**Finding the biaxial strain in the (001) plane that gives MnAlRu2 (Heusler) the wanted volume per atom**

The target is a volume per atom of 12.64 Å³ for MnAlRu2 (Heusler), within 0.02 Å³, and the setting to be found is the biaxial strain in the (001) plane. All runs use PBEsol in SIESTA. The available settings are limited to -3, -2, -1 and 0 %, and no runs are possible between or beyond them.

At 0 %, the first calculation gives 12.92 Å³. The value so far is too high. Since stretching a crystal usually gives it more volume, the next run moves to -2 %, which gives 12.65 Å³. That is within the accepted range of the target, so the search finishes here.